Crystals of four elements screened for band gap

Goal: find, among 10 crystals of four elements, a crystal whose band gap is within 0.200 eV of 1.616 eV. The band gap of each candidate is calculated separately with HSE06 in VASP. Crystal structures were taken from earlier PBEsol relaxations. The mean atomic mass of each candidate, known beforehand, is listed here.

| candidate | structure | mean atomic mass (u) |
|---|---|---|
| Zn3Hg3SeS5 | P3m1 | 86 |
| YSc4InN6 | C2/m | 39 |
| In4SbAsP2 | I-42m | 90 |
| AlIn2SbAs4 | P3m1 | 85 |
| Ca2TiSnO6 | P4mm | 34 |
| LiInW2O8 | P2 | 51 |
| Mg3ZnHg2O6 | C2 | 53 |
| LaAl2BiO6 | P-3m1 | 50 |
| Al2In2As3P | Amm2 | 67 |
| ScGa2InO6 | R3 | 40 |

Earlier results show a trend for crystals of four elements. Those whose mean atomic mass is higher mostly have a smaller band gap, and this guides the selection.

For AlIn2SbAs4, the first candidate, the band gap comes out at 0.000 eV. Since the value is below the target, the next candidate has a lower mean atomic mass: Al2In2As3P at 67 u, giving 1.722 eV. This crystal meets the target of 1.616 eV, and the search stops here.